Among 14 crystals that contain gallium, one with a transverse speed of sound of 5.646 km/s within 0.100 km/s is sought. Each candidate is calculated separately using PET-OMAD-S in UPET.

The table below lists the volume per atom of each candidate, taken from earlier calculations.

| candidate | volume per atom (Å³) |
|---|---|
| Al3GaIn4N8 (P3m1) | 13.0 |
| Ga4In3Sb2As5 (R3m) | 26.8 |
| Y2ScGaN4 (R-3m) | 12.2 |
| AlGaIn4P6 (P3m1) | 23.7 |
| Y2GaSn2Bi (Amm2) | 25.4 |
| ScAl2GaN4 (R-3m) | 9.3 |
| GaIn2Se3 (P-3m1) | 23.3 |
| ScGaIn2N4 (R-3m) | 11.4 |
| Ga2TeS (R-3m) | 21.0 |
| LiGaSeS (Cm) | 21.2 |
| Al3GaSb4 (I-42m) | 29.0 |
| GaInB2N4 (P3m1) | 9.4 |
| AlGa3Ag4S8 (C2) | 20.9 |
| Al6GaBP8 (P-42m) | 19.1 |

Among crystals that contain gallium, a larger volume per atom has mostly gone together with a lower transverse speed of sound in earlier results, and the choice was made accordingly. GaIn2Se3 is calculated first. Its transverse speed of sound is 1.760 km/s. Because the result is too low, ScAl2GaN4 is calculated next, as its volume per atom of 9.3 Å³ is smaller. It gives 5.677 km/s. The search ends here, as this crystal fits the target. In total, two runs were made.